At which pressure does the Fermi velocity of Rb (bcc) come to 6.6 ×10⁵ m/s, within 0.1 ×10⁵ m/s? This is answered by PBEsol calculations carried out in the unnamed plane-wave code. Runs are restricted to 0, 1.5, 3, 4.5 and 6 GPa, and no other settings can be used.

A first run is made at 0 GPa, giving 7.3 ×10⁵ m/s.

The opening run at the outermost setting gave too high a value. The search was accordingly continued on the only side left, with 1.5 GPa, for which 6.6 ×10⁵ m/s was obtained. Since the target is reached within the tolerance, the search is complete.